**A crystal with a set volume per atom, sought among crystals of space group Cm that contain phosphorus**

Among 9 crystals of space group Cm that contain phosphorus, we seek one with a volume per atom of 20.387 Å³ (within 0.200 Å³). Candidates are calculated singly, with PET-MAD-S 1.6 in UPET, until one meets this.

For each candidate we already know the mean atomic mass, as listed below.

| candidate | mean atomic mass (u) |
|---|---|
| Ga6As5P | 68.7 |
| AlGa3P4 | 45.0 |
| AlGa5As3P3 | 57.8 |
| Ga2In3Sb2P3 | 82.0 |
| Al3InSb2P2 | 62.7 |
| AlGa3As3P | 61.5 |
| Al4In2SbAs3P2 | 62.2 |
| Al3In3As5P | 69.2 |
| Al5In2SbAsP5 | 51.2 |

Earlier results for crystals of space group Cm that contain phosphorus show that those with a higher mean atomic mass mostly have a larger volume per atom. This guides the choice of the next candidate. First, Al3In3As5P is calculated, giving 25.087 Å³. As the result lies above the target, the next choice is AlGa3P4, with a lower mean atomic mass of 45.0 u. It gives 20.347 Å³. The result fits the target, so this is the crystal in question. In all, two runs were made.